Among 10 crystals of three elements, one with a band gap of 5.138 eV within 0.200 eV is sought. PBE0 calculations in VASP 6.6.1 treat one candidate at a time. The geometries were relaxed with PBEsol prior to these calculations.

The candidates and their mean atomic masses, known in advance:

| candidate | structure | mean atomic mass (u) |
|---|---|---|
| Zr3TiO8 | I-42m | 37 |
| TaCu3S4 | P-43m | 62 |
| HfTiO4 | I4_1/a | 48 |
| RuAsP | Pmn2_1 | 69 |
| GaCuO2 | P6_3/mmc | 41 |
| Ge2TeSe | R3m | 88 |
| AlIn3N4 | P-43m | 53 |
| Sc2GeTe4 | Cccm | 96 |
| Mg3ZnO4 | P4/mmm | 25 |
| HfSiO4 | Pmmm | 45 |

Earlier results for crystals of three elements show that those with a higher mean atomic mass mostly have a smaller band gap. This trend guides the choice of candidates, and it applies only to crystals of three elements. First candidate: AlIn3N4, giving 2.240 eV. The result falls short of the target. Next is Mg3ZnO4, whose mean atomic mass is lower at 25 u, and it gives 5.190 eV. The search stops here, since this crystal meets the target. Total: two runs.